At which thickness of a film with (11-20) faces does the mean nearest-neighbour distance of GeSiC2 (R3m) reach 1.6981 Å, within 0.0020 Å? This is determined by calculations with PET-OMAD-S in UPET. No settings other than 4.8, 6.4, 7.9 and 9.5 Å can be run.

A first run at 9.5 Å gives 1.7075 Å.

Since the first run, at the outermost setting, came out too high, the search is confined to the settings on one side of it. The next run, at 6.4 Å, gave 1.6858 Å.

The results at 6.4 Å and 9.5 Å bracket the target. 7.9 Å, between them, gives 1.6983 Å.

This meets the target of 1.6981 Å within the tolerance. No further runs were made.

All runs are collected below in the order performed.

```
thickness (Å)	mean nearest-neighbour distance (Å)
9.5	1.7075
6.4	1.6858
7.9	1.6983
```